# SrMnO3 (C222_1): biaxial strain in the (001) plane required for a target volume per atom

For SrMnO3 (C222_1), the biaxial strain in the (001) plane giving a volume per atom of 11.814 Å³ within 0.040 Å³ is located with SevenNet-l3i5+D3(BJ) calculations in SevenNet. Calculations are available only at -1.5, 0, +1.5 and +3 %.

The first run, at +1.5 %, gives 12.341 Å³.

Because stretching a crystal usually gives it more volume, a value that is too high calls for 0 %. This gives 12.072 Å³.

From a straight line through the last two results, the target lies at about -1.4 %. We run at -1.5 %, the nearest setting available, and obtain 11.813 Å³.

This lies within tolerance, so the search stops after three runs.